At which strain along [0001] under uniaxial stress does SnC (P6_3mc) attain a mean nearest-neighbour distance of 2.1810 Å, within 0.0008 Å? PBEsol calculations in VASP address this. Within this study, simulations are restricted to -1.2, 0, +1.2 and +2.4 %.

Initially, at 0 %, the value is 2.1774 Å.

Because stretching a crystal usually moves its atoms apart, a result that is too low points to +1.2 % as the next setting. This run gives 2.1807 Å. Agreement with the target of 2.1810 Å is within the tolerance, which concludes the search after two runs.